The task is to find the biaxial strain in the (001) plane at which NiPd2PtSi4 (Pm) has a volume per atom of 13.70 Å³. A deviation of 0.02 Å³ is allowed. Each run uses LDA in Quantum ESPRESSO. The calculations can be done only at -2, -1, 0, +1 and +2 %.

The first run is at +2 %. It gives 13.96 Å³. So far the result is too high. Since stretching a crystal usually gives it more volume, we move to +1 %. The result is 13.83 Å³.

Draw a straight line through the last two results. It meets the target near 0.0 %. The closest setting we can use is 0 %, which gives 13.70 Å³. The value lies within the tolerance. We stop after three runs.